Calculations with HSE06 in the unnamed plane-wave code were run to find the share of In replaced by Sc that brings the transverse speed of sound of InCuO2 (R-3m) to 2.5 km/s, within 0.1 km/s. At present, runs can be set up at 0, 33.3, 66.7 and 100 % only.

The first run, at 100 %, gives 3.3 km/s. Because the opening run already used the outermost setting and came out too high, the search could move in one direction only. The next run used 33.3 %, with the result 2.7 km/s. According to a straight line through the last two runs, about 11 % should meet the target. The run at 0 %, the closest setting, gives 2.5 km/s. Since the result falls within the tolerance of the target, the search ends.